Question: at which biaxial strain in the (0001) plane does the volume per atom of CdGeO3 (R-3c) reach 10.151 Å³, within 0.030 Å³? Answered with PBEsol calculations in VASP. Runs are limited to -2, -1, 0, +1 and +2 %.

Run 1 at 0 % yields 10.403 Å³. The value so far is too high. Since stretching a crystal usually gives it more volume, the next setting is -1 %, which gives 10.268 Å³. The last two points put the target near -1.9 % on a straight line. Run at -2 %, the nearest available, gives 10.134 Å³. This is within the tolerance, so the search ends.